At which pressure does Ni2SiGe (Heusler) have a lattice parameter a of 5.61 Å? We accept a deviation of 0.01 Å. The calculations use LDA in GPAW. Only the settings 0, 4, 8 and 12 GPa can be used for the runs.

The first run is at 0 GPa. It gives 5.69 Å. The value so far is too high. Since pressure usually shortens the lattice parameters, we move to 4 GPa. It gives 5.65 Å. We draw a straight line through the last two results. It meets the target at about 8.0 GPa. We run at 8 GPa, the closest setting we have, and get 5.61 Å. The result is within the tolerance. The search is done.